Finding the thickness of a film with (110) faces at which Na2Se (antifluorite) reaches a target mean nearest-neighbour distance

At which thickness of a film with (110) faces does the mean nearest-neighbour distance of Na2Se (antifluorite) reach 2.870 Å, within 0.003 Å? Calculations with PET-OMAD-S in UPET 0.3.1 answer this. Runs can only be done at 4.8, 9.7, 14.5 and 19.3 Å. Nothing in between is available.

We start at 4.8 Å and obtain 2.835 Å. Run 1 was at an end of the available range. The value was too low. The search continues on the one remaining side. Setting 14.5 Å gives 2.888 Å. Since the results at 4.8 Å and 14.5 Å bracket the target, we try 9.7 Å, which lies in between, and obtain 2.868 Å. This meets the tolerance, which ends the search after three runs.